## TaN (WC type): adjusting the share of Ta replaced by Nb to reach a set density

Problem: at which share of Ta replaced by Nb does the density of TaN (WC type) reach 8.13 g/cm³, within 0.30 g/cm³? We answer this with PBE calculations in VASP. Calculations are available only at the following settings: 0, 33.3, 66.7 and 100 %.

At 66.7 %, the first result is 10.35 g/cm³. This is too high. With one point we cannot tell which way to go, so a second run is made at 100 %. It gives 8.12 g/cm³.

This is within the tolerance, so the search ends. For exactly 8.13 g/cm³, interpolation between the runs gives about 99.9 %.